### Finding the biaxial strain in the (0001) plane that gives FeNiPt (P3m1) a chosen Fermi velocity

The question is this. At which biaxial strain in the (0001) plane does the Fermi velocity of FeNiPt (P3m1) reach 4.089 ×10⁵ m/s, within 0.010 ×10⁵ m/s? We answer it with calculations using PBE in VASP 6.6.1. The choice is restricted. Runs are possible at -1.5, -1, -0.5 and 0 %, and not at values in between.

A first calculation at 0 % gives 3.930 ×10⁵ m/s. The opening run, at one extreme of the settings, fell short of the target. Because of this, only settings on one side are left. We try -1 % next and obtain 4.084 ×10⁵ m/s. That is close enough to 4.089 ×10⁵ m/s, and we can stop here.